## Finding the pressure that gives ZrSiO4 (P2/c) a desired mean nearest-neighbour distance

This section seeks the pressure at which ZrSiO4 (P2/c) attains a mean nearest-neighbour distance of 1.820 Å, to within 0.001 Å, using PBE as implemented in the unnamed code. Calculations are available only at 0, 1.5, 3 and 6 GPa, so the answer can be given only in terms of these settings.

At 0 GPa, the initial run produces 1.824 Å. The value obtained so far is too high, and since pressure usually brings the atoms closer together, the next run was placed at 1.5 GPa, which gave 1.822 Å. Drawing a straight line through the two most recent runs places the target at roughly 3.0 GPa, so the next run is made at the nearest available setting, 3 GPa, and gives 1.820 Å. No further calculation is required, as this result already lies within the tolerance.